Using r2SCAN in VASP 6.6.1, runs at several settings of biaxial strain in the (001) plane are made until the in-plane stress of LaScAl2O6 (Imm2) lies within 0.60 GPa of -3.26 GPa. Only the following settings are available: -1.6, -0.8, +0.8 and +1.6 %.

Starting at -1.6 %, the result is -6.84 GPa.

Known from physics: more stretching needs more tensile stress. With the current value too low, the search moves to -0.8 % and obtains -3.32 GPa.

The search therefore ends here, after two runs, with a result close enough to -3.26 GPa.